## Isotropic strain as a control parameter for the shortest interatomic distance of MgS (rock salt)

The aim here is to find the isotropic strain at which the shortest interatomic distance of MgS (rock salt) equals 2.615 Å to within 0.004 Å. The calculations use r2SCAN as implemented in the unnamed plane-wave code. Calculations are available only at 0, +0.5, +1, +1.5, +2, +2.5 and +3 %.

The initial run is made at 0 % and gives 2.602 Å.
It is known that stretching the lattice lengthens the bonds. Given a result that is too low, the search continued with +1.5 %, which gave 2.641 Å.
From a linear estimate through the last two points, the target lies at about +0.50 %. The next run therefore uses +0.5 % and gives 2.615 Å.
The value falls within the tolerance, which ends the search after three runs.